Among 11 films that contain barium, one with an ionisation energy of 4.01 eV is sought. The tolerance is 0.10 eV. Calculations run one by one with the unnamed code and r2SCAN.

The following table shows the band gap for each candidate. The values come from earlier calculations.

| candidate | crystal structure | film | band gap (eV) |
|---|---|---|---|
| BaSe2(010) | C2/c | 4.8 Å | 1.7 |
| Ba2SrS3(010) | Immm | 9.3 Å | 2.7 |
| BaCl2(10-10) | P-62m | 13.8 Å | 5.3 |
| BaTiAg2S4(010) | I222 | 3.5 Å | 1.9 |
| Ba2CoAg2Se2O2(100) | I4/mmm | 4.0 Å | 0.4 |
| BaSr2MgO4(11-20) | – | 8 Å, Mg at the surface | 2.1 |
| BaMg2As2(11-20) | P-3m1 | 11.2 Å | 1.4 |
| Ba2YNbO6(110) | Fm-3m | 6.0 Å | 2.8 |
| Ba6Sr5Pb4S15(100) | – | 11 Å, Pb at the surface | 1.5 |
| BaH2(010) | Pnma | 10.3 Å | 3.2 |
| Ba2MgAs2(100) | Cmc2_1 | 4.5 Å | 1.3 |

Among films that contain barium, a larger band gap mostly goes with a higher ionisation energy. This rule comes from earlier results. It is used to pick the next candidate. The calculation for Ba2CoAg2Se2O2(100) comes first. Its ionisation energy is 2.58 eV. The value is too low. The search moves to a larger band gap. For BaSe2(010), with 1.7 eV, the result is 5.47 eV. The last two results, joined by a straight line, suggest a band gap of about 1.0 eV. Among those left, Ba2MgAs2(100) (1.3 eV) is closest, and it gives 2.51 eV. If the last two results are joined by a straight line, the target corresponds to a band gap of roughly 1.5 eV. Among those not yet calculated, Ba6Sr5Pb4S15(100) (1.5 eV) is nearest, and the result is 4.93 eV. This is above the target. The next candidate should have a smaller band gap. The choice is BaMg2As2(11-20) (1.4 eV), which gives 4.08 eV. This crystal meets the target of 4.01 eV. The search ends here.